The goal is the share of Fe replaced by Rh that brings the maximum atomic spin moment of MnFe2Si (Heusler) to 2.471 μB, within 0.030 μB. We calculate with PBEsol in the unnamed code. A run is possible at 0, 12.5, 50, 87.5 and 100 %, and at no setting in between or beyond.

A first run at 50 % returns 2.924 μB.

That is too high, and one run does not show which way to go, so a second run follows at 87.5 %. It gives 3.473 μB.

Drawing a straight line through the last two results, we expect the target at about 19 %. The run at 12.5 %, the nearest option, yields 2.485 μB.

That matches the target of 2.471 μB within the tolerance, and the search ends after three runs.